Using WC in Quantum ESPRESSO, the pressure was adjusted from run to run to bring the lattice parameter a of KNbO3 (R3m) to 5.6380 Å, within 0.0030 Å. The available settings are limited to 0, 2, 4 and 6 GPa.

At 0 GPa, the starting point, the result is 5.6614 Å. The current value is too high, and pressure usually shortens the lattice parameters. The search therefore continued with 2 GPa, which produced 5.6362 Å. The result falls within the tolerance, which completes the search.